### The lattice parameter b of CaBr2 (Pnnm) as a function of share of Br replaced by I

I now ask what share of Br replaced by I brings the lattice parameter b of CaBr2 (Pnnm) to 6.968 Å, allowing a tolerance of 0.030 Å. To find out, I carried out a series of PET-OMat-S calculations in UPET. The available data are limited to the settings 0, 12.5, 62.5, 75 and 100 %.

At 75 %, the starting point, the result is 7.472 Å. Being above the target, this result calls for a second run to establish the direction. At 12.5 % I obtain 7.047 Å. A straight line through the last two runs reaches the target at about 1 %. The nearest available setting is 0 %, and there I obtain 6.947 Å. That is close enough to 6.968 Å, and the search is complete.